# Search among crystals that contain selenium for a chosen band gap

Which of 13 crystals that contain selenium has a band gap of 2.31 eV, within 0.07 eV? The band gap is calculated for one candidate at a time with r2SCAN+D3(BJ) in GPAW 26.7.0. Before these calculations, each structure had been relaxed with PBE+D3(BJ).

The table below gives the known mean atomic mass of every candidate.

| candidate | mean atomic mass (u) |
|---|---|
| GaAgSeS (R3m) | 72.16 |
| SnSe2 (P6_3mc) | 92.22 |
| InBiTeSe2 (R3m) | 121.87 |
| As2Se3 (C2/m) | 77.35 |
| SiSeS (Pbcm) | 46.37 |
| Bi6Te5Se (P3m1) | 164.24 |
| ZnSnSe2 (R3m) | 85.51 |
| GaIn3TeSe3 (P3m1) | 97.34 |
| Ga4SeS3 (P3m1) | 56.76 |
| SiSe2 (Pa-3) | 62.01 |
| Sn3SeS5 (P3m1) | 66.16 |
| SiSeS (P3m1) | 46.37 |
| GaCuSb2Se5 (P3m1) | 85.74 |

Among crystals that contain selenium, those with a higher mean atomic mass mostly have a smaller band gap. The search uses this as a guide. First candidate: Sn3SeS5, with a band gap of 1.08 eV. The result is below the target. The next candidate should have a lower mean atomic mass. SiSeS (Pbcm), at 46.37 u, gives 2.34 eV. This crystal is the one sought. The search ends.